### Si2SnCO8 (C2): finding the pressure that gives the wanted lattice parameter a

For Si2SnCO8 (C2), which pressure gives a lattice parameter a of 6.30 Å? A result within 0.02 Å counts. We find out with SevenNet-l3i5 in SevenNet. Pick from 0, 2, 4 and 6 GPa. Those are the only settings we can run.

First run: at 0 GPa, we get 6.62 Å.

The last value was too high. Since pressure usually shortens the lattice parameters, the right move is toward 4 GPa. The result there is 6.30 Å. Good, that is within the tolerance. No more runs are needed.